I searched for the pressure at which the shortest interatomic distance of Ir (fcc) comes to 2.708 Å, with a tolerance of 0.002 Å, running r2SCAN in the unnamed plane-wave code. Keep in mind that I can only compute at -2, -1, 0, 0.9, 2.1, 4.5, 9, 15, 22.5 and 30 GPa.

At 0 GPa the first calculation gives 2.718 Å. The current value is too high. I went to 9 GPa because pressure usually brings the atoms closer together, and that run returned 2.698 Å. A straight line through the last two runs reaches the target at about 4.50 GPa. The nearest setting I can use is 4.5 GPa, which gives 2.708 Å. Since this is within the tolerance, I ended the search here.